Using MACE 0.3.16 with MACE-MPA-0, we determine the biaxial strain in the (10-10) plane at which the volume per atom of Al3InO6 (R3) comes to 9.66 Å³, allowing a tolerance of 0.02 Å³. Runs are limited to -0.75, 0, +0.75 and +1.5 %, and no intermediate settings are available.

The initial calculation at 0 % yields 9.70 Å³.

Physically, stretching a crystal usually gives it more volume. As the value so far is too high, the next run was made with -0.75 %, which yields 9.61 Å³. The target of 9.66 Å³ falls between the results obtained for -0.75 % and 0 %, two adjacent settings, and both miss it by more than the tolerance. The search therefore ends with 0 % as the closest setting, at 9.70 Å³. A straight line through the two results reaches the target near -0.33 %.